Calculations with TASK in VASP are used to find at which biaxial strain in the (001) plane the band gap of Ca2GeO4 (I4/mmm) comes to 4.984 eV, within 0.020 eV. All structures had first been relaxed with HSE06. Runs could be performed at -1.5, -0.75, 0, +0.75 and +1.5 % and at no other settings.

To begin with, a run at +0.75 % gives 4.868 eV. The value falls short of the target, and with only one run the direction is unknown. A second run at +1.5 % gives 4.777 eV.

A straight line through the last two runs reaches the target at about -0.21 %. The nearest available setting is 0 %, which gives 4.973 eV. That result is within the tolerance, and no further runs were needed.